## Ca2FeMoBi4 (P-4m2): setting the lattice parameter c by pressure

The question is which pressure brings the lattice parameter c of Ca2FeMoBi4 (P-4m2) to 10.409 Å, within 0.030 Å. Calculations with PBE in VASP 6.6.1 answer it. Runs are possible only at 0, 1.5, 3, 4.5 and 6 GPa.

The first run, at 0 GPa, gives 10.867 Å.

The value so far is too high. It is known that pressure usually shortens the lattice parameters. This points to 1.5 GPa. The run there gave 10.685 Å.

The last step helped but fell short. At 3 GPa, further along, the result is 10.530 Å.

A straight line through the last two runs reaches the target near 4.2 GPa. The nearest available setting is 4.5 GPa. It gives 10.389 Å.

The target is met at 4.5 GPa, with 10.389 Å. In total, four runs were needed.